# Selection from films with (111) faces by work function

Among 11 films with (111) faces, one with a work function of 4.85 eV, within 0.07 eV, was sought. Each candidate was calculated in turn with PBE in VASP. The candidates, with their mean nearest-neighbour distance from earlier calculations, were as follows.

| candidate | crystal structure | film | mean nearest-neighbour distance (Å) |
|---|---|---|---|
| FeNi6Pt(111) | – | 8 Å, Fe at the surface | 2.498 |
| AgSn(111) | – | 10 Å, Sn at the surface | 2.934 |
| Fe3Ni3Pt2(111) | – | 9 Å, Ni at the surface | 2.524 |
| Ru(111) | fcc | 15.4 Å | 2.644 |
| Au3Pt2(111) | – | 12 Å, Pt at the surface | 2.860 |
| ScPt3(111) | Cu3Au type | 9.2 Å | 2.784 |
| Ag2Sn(111) | – | 8 Å, Ag at the surface | 2.966 |
| Sr2In7(111) | – | 10 Å, Sr at the surface | 3.225 |
| Ir(111) | fcc | 4.5 Å | 2.673 |
| Li3In2Ag3(111) | – | 10 Å, Li at the surface | 2.860 |
| Fe3Pd(111) | Cu3Au type | 8.6 Å | 2.575 |

Earlier results for films with (111) faces showed that those with a larger mean nearest-neighbour distance mostly had a smaller work function. This guided the choice of candidates. First, AgSn(111) was calculated: 3.82 eV. Being too low, the result pointed to a smaller mean nearest-neighbour distance. Ru(111) (2.644 Å) was calculated next and gave 4.90 eV. This crystal met the target within the tolerance, so the search ended here.